Tuning the formation energy of CuPd2Sn (Pmmm) through the share of Pd replaced by Ni

The question here is at which share of Pd replaced by Ni the formation energy of CuPd2Sn (Pmmm) comes to -0.329 eV/atom, to within 0.010 eV/atom. Calculations with r2SCAN in VASP are used to find it. Only the following settings can be computed: 0, 25, 62.5, 87.5 and 100 %.

A first run at 100 % gives a value of -0.064 eV/atom. Too high at the first, end-of-range setting. That leaves settings on one side only. The next, 62.5 %, gives -0.135 eV/atom. Since the last step went the right way without going far enough, we take 0 %, further along. It yields -0.323 eV/atom. With this, the target of -0.329 eV/atom is met within the tolerance, and we stop.